Search for a specified formation energy in crystals of space group C2/m

The aim is to find, among 12 crystals of space group C2/m, one whose formation energy equals -1.689 eV/atom within 0.100 eV/atom. Candidates are calculated one at a time with PBEsol, using the unnamed code.

The mean nearest-neighbour distance of each candidate is known from earlier calculations and is listed below.

| candidate | mean nearest-neighbour distance (Å) |
|---|---|
| Ta2Cl | 2.5759 |
| HfMoO5 | 1.8744 |
| Al3Sn | 2.8588 |
| ZrHfTiN3 | 2.1799 |
| Li3Al2GaO6 | 1.9658 |
| Ba2SrCaAg4Bi4 | 3.0251 |
| VW2Si6 | 2.5417 |
| SnSiO4 | 1.6958 |
| Hf4VCr2N7 | 2.1334 |
| W2S3O3 | 2.0047 |
| NaLiGa8 | 2.6396 |
| Zr3CN2 | 2.2866 |

Earlier results for crystals of space group C2/m link a larger mean nearest-neighbour distance to a higher formation energy in most cases, and the candidates are chosen accordingly. Ta2Cl is calculated first and gives a formation energy of -0.112 eV/atom. The value is too high. We therefore turn to Li3Al2GaO6, whose mean nearest-neighbour distance is smaller at 1.9658 Å, and obtain -2.538 eV/atom. A straight line through the two most recent results meets the target at a mean nearest-neighbour distance near 2.1793 Å. The nearest remaining candidate, ZrHfTiN3 with 2.1799 Å, gives -1.875 eV/atom. Linear estimation from the last two results points to a mean nearest-neighbour distance of about 2.2400 Å. We take Zr3CN2, whose mean nearest-neighbour distance of 2.2866 Å is the closest available, and obtain -1.640 eV/atom. With a result matching -1.689 eV/atom, this crystal is the one sought, identified after four runs.